# A search of point defects in crystals that contain arsenic for a specified change in volume per atom

From 10 point defects in crystals that contain arsenic, a crystal is to be identified whose change in volume per atom is -1.95 %, within 0.10 %. The change in volume per atom is obtained one candidate at a time from GFN1-xTB calculations in tblite 0.8.0.

Earlier calculations give the following values of distance to the site's neighbours for the candidates.

| candidate | crystal structure | defect | mean distance to neighbours (Å) |
|---|---|---|---|
| Ga2InAs2P | P3m1 | 5.56% S | 2.56 |
| In6AsP5 | P3m1 | Se-doped, cell of 36 atoms | 2.69 |
| In7As6P | R3 | Zn-doped, cell of 28 atoms | 2.52 |
| Ga3As2P | P3m1 | C-doped, cell of 24 atoms | 2.16 |
| AlGa2As3 | I-4m2 | Ge-doped, −1.2% biaxial strain in the (001) plane, cell of 30 atoms | 2.57 |
| In6SbAs2P3 | P31m | S-doped, cell of 36 atoms | 2.61 |
| Ga3AlAs4 | P-4m2 | 16.7% Sn, +1% biaxial strain in the (001) plane | 2.71 |
| Ga6SbAs2P3 | P3m1 | S-doped, cell of 36 atoms | 2.54 |
| In4As3P | Pmm2 | Te-doped, cell of 32 atoms | 2.85 |
| AlGaInAs3 | P3m1 | Si-doped, cell of 24 atoms | 2.32 |

Earlier results for point defects in crystals that contain arsenic show that those with a larger distance to the site's neighbours mostly have a larger change in volume per atom. This guides the choice of candidates.

The search begins with Ge-doped AlGa2As3. Its change in volume per atom is calculated to be 0.94 %.

To lower the result, the search moves to a smaller distance to the site's neighbours: Si-doped AlGaInAs3, with 2.32 Å, gives -1.94 %.

This crystal is therefore the one sought, and the search ends.